To find the pressure that brings the Fermi velocity of TiAlCu2 (Heusler) to 5.218 ×10⁵ m/s within 0.010 ×10⁵ m/s, a series of LDA calculations was run in GPAW. Calculations are, however, available only at 0, 4, 8 and 16 GPa, so the answer must be drawn from these settings alone.

At 0 GPa, the calculation yields 4.965 ×10⁵ m/s.

At the extreme setting tried first, the value came out too low. This leaves only the settings on one side of it, and of these 8 GPa is the next to be tried, yielding 5.103 ×10⁵ m/s.

On a linear estimate, the target should be met at approximately 14.7 GPa. The closest setting on offer is 16 GPa, and there the result is 5.215 ×10⁵ m/s.

With the target met to within the tolerance, nothing further is required.